The task here is to pick out, from 14 crystals that contain carbon, one with a band gap of 5.953 eV to within 0.200 eV. The band gap is calculated one crystal after another, using r2SCAN+D3(BJ) in the unnamed plane-wave code. The mean atomic mass is already known for each candidate:

```
candidate      structure  mean atomic mass (u)
PH2SeC8F3            P-1                    18
H4CN2O          P2_12_12                     8
H2C4NO            P2_1/c                    10
TaMoC2            P4/mmm                    75
NbW2C3             P-3m1                    83
Lu4TeSeC2            R3m                   116
PH2C8SF3             P-1                    15
HC5SIO            P2_1/c                    26
AgCNO               Ama2                    37
PdH12C12N2Cl4        P-1                    14
C11F7               C2/m                    15
CuH12C4N20Cl2       P4nc                    12
H4CSN2           P-42_1m                    10
Te2C                Pa-3                    89
```

Among crystals that contain carbon, a higher mean atomic mass has mostly gone with a smaller band gap in earlier results, so the search uses that as a guide.

The first run is for HC5SIO: 1.140 eV. That's too low, so next is a crystal with a lower mean atomic mass: H4CN2O, at 8 u. It gives 6.006 eV. That is the one. Finished after two runs.